The mean nearest-neighbour distance of LaAlO3 (cubic perovskite) as a function of share of Al replaced by Ga

We ask at which share of Al replaced by Ga the mean nearest-neighbour distance of LaAlO3 (cubic perovskite) reaches 2.088 Å, within 0.003 Å, and answer with PBE calculations in VASP 6.6.1. Runs are available at 0, 33.3, 66.7 and 100 % and at no other setting.

At 100 %, the first calculation yields 2.120 Å. With the first run at an end setting already too high, the search continues in the one direction left open. It tries 33.3 % and obtains 2.066 Å.

Drawing a straight line through the last two results places the target near 60 %. We take 66.7 %, the nearest setting we can use, and obtain 2.086 Å. This is within the tolerance, so the search ends.